# Finding the biaxial strain in the (001) plane at which In2SeS (Pmn2_1) reaches a target strain normal to the plane

At which biaxial strain in the (001) plane the strain normal to the plane of In2SeS (Pmn2_1) comes to -0.43 %, within 0.04 %, is settled here by calculations with PBE in VASP 6.6.1. Within this work, runs are possible at -1.6, -0.8, +0.8 and +1.6 % and at no other settings.

Starting at -1.6 %, the calculation gives 0.44 %.

It is known that a crystal that is stretched in a plane usually gets thinner across it. With the present value too high, the next run therefore uses -0.8 %, which yields 0.21 %.

The last two runs, joined by a straight line, place the target at about +1.43 %. At +1.6 %, the nearest setting to that, the result is -0.41 %.

With this value inside the tolerance, the search is complete after three runs.

The complete set of runs, arranged in the order in which they were made, is given in the table that follows.

| strain (%) | normal strain (%) |
|---|---|
| -1.6 | 0.44 |
| -0.8 | 0.21 |
| 1.6 | -0.41 |